This section records a search among 12 crystals that contain tantalum for one with a bulk modulus of 298 GPa, within 5 GPa. Each candidate was calculated in turn with PET-OMAD-S in UPET 0.3.1.

For each candidate, the volume per atom is already known from earlier calculations. I collect these values in the following table.

```
candidate  structure  volume per atom (Å³)
TaBiS2          R-3m                 19.36
TaVN2           P321                 10.27
TaC         P6_3/mmc                 12.92
TaW6Mo          R-3m                 15.86
TaNbW12         Cmmm                 15.94
TaMo4CN4       P-6m2                 10.09
Ta3SiB2        P-3m1                 13.52
TaGaC2          P3m1                 13.38
Ta2NbCN2       P-6m2                 10.86
Ta3AlC         Pm-3m                 15.23
TaVSi2Ge2         Cm                 14.32
Ta3Nb3Ge2        R32                 16.69
```

For crystals that contain tantalum, earlier results indicate that a larger volume per atom mostly goes with a smaller value of bulk modulus, and I chose the candidates with this in mind.

1. I started with TaMo4CN4, which gives 330 GPa.
2. The result lies above the target, so the next candidate was Ta2NbCN2, with a larger volume per atom of 10.86 Å³. Its result is 295 GPa.

This crystal is the one I was looking for.